We sought, among 8 crystals that contain carbon, a crystal with a formation energy of -0.9967 eV/atom, within 0.0700 eV/atom. The formation energy was calculated for one candidate at a time with optB88-vdW in CP2K. Each candidate's mean nearest-neighbour distance is already known from earlier calculations, and the values are tabulated as follows.

| candidate | structure | mean nearest-neighbour distance (Å) |
|---|---|---|
| Si6GeC5 | P3m1 | 1.9397 |
| ZrTiC2 | Pmmn | 2.2319 |
| Si2GeC3 | Cm | 1.7486 |
| Zr3HfC2N2 | Cmmm | 2.2995 |
| GePb6C7 | R3m | 2.0509 |
| Ti4Te3SeC2 | Amm2 | 2.3720 |
| ZrMoC | I4_1md | 2.1030 |
| TaMoCN | P3m1 | 2.1955 |

The choice of the next candidate draws on earlier results for crystals that contain carbon, in which a larger mean nearest-neighbour distance was mostly accompanied by a lower formation energy.

Starting with TaMoCN, the calculated formation energy is -0.6114 eV/atom. Since the result is too high, a candidate with a larger mean nearest-neighbour distance was selected, namely Zr3HfC2N2 (2.2995 Å), which gives -1.6231 eV/atom. A straight line through the last two results puts the target at a mean nearest-neighbour distance of about 2.2351 Å. Of the remaining candidates, ZrTiC2 comes closest (2.2319 Å), and it gives -0.7946 eV/atom. After three runs, the search was stopped without a match. On the basis of the results obtained and the rule used to guide the search, the crystal sought should have a mean nearest-neighbour distance between 2.2319 Å and 2.2995 Å, but none of the untried candidates falls within this range. The closest value found was that of ZrTiC2, at -0.7946 eV/atom.